Screening of crystals that contain lithium for a set Debye temperature

SevenNet-l3i5+D3(BJ) calculations in SevenNet 0.13.0 are run one candidate at a time to find which of 15 crystals that contain lithium has a Debye temperature of 205 K, within 10 K. Earlier calculations give the volume per atom for each candidate, as listed below.

```json
[
  {"candidate": "Li2C2SN2O", "structure": "Pm", "volume per atom (Å³)": 14.736},
  {"candidate": "LiGaSeS", "structure": "I2_12_12_1", "volume per atom (Å³)": 20.955},
  {"candidate": "Li2TaOF5", "structure": "P3_1", "volume per atom (Å³)": 10.986},
  {"candidate": "Li2Ga2SeS3", "structure": "C2", "volume per atom (Å³)": 20.166},
  {"candidate": "Li4Ta3NbO12", "structure": "R3", "volume per atom (Å³)": 10.660},
  {"candidate": "Li9Bi2Sb", "structure": "Immm", "volume per atom (Å³)": 17.370},
  {"candidate": "LiTaNbAgO6", "structure": "R3", "volume per atom (Å³)": 12.297},
  {"candidate": "NaLiTa2O6", "structure": "P4/mmm", "volume per atom (Å³)": 12.373},
  {"candidate": "LiGaSe2", "structure": "I-42d", "volume per atom (Å³)": 22.762},
  {"candidate": "Li2BiCl5", "structure": "I4/m", "volume per atom (Å³)": 23.907},
  {"candidate": "LiCd5O3F5", "structure": "R3m", "volume per atom (Å³)": 15.317},
  {"candidate": "Li2SbOF5", "structure": "P3_1", "volume per atom (Å³)": 10.948},
  {"candidate": "LiCdN", "structure": "P2_1/c", "volume per atom (Å³)": 13.414},
  {"candidate": "LiAsO3", "structure": "R-3c", "volume per atom (Å³)": 10.823},
  {"candidate": "Li2Ga2Se3S", "structure": "C2", "volume per atom (Å³)": 21.861}
]
```

Earlier results for crystals that contain lithium show that those with a larger volume per atom mostly have a lower Debye temperature, and this guides the choice. First, Li2SbOF5 is calculated, giving 426 K. LiGaSeS follows, as its volume per atom of 20.955 Å³ is larger and the last result was too high. The result is 266 K. Too high. Next comes Li2BiCl5, whose volume per atom is larger at 23.907 Å³, and it gives 199 K. This matches the target of 205 K within the tolerance, and after three runs the crystal sought has been found.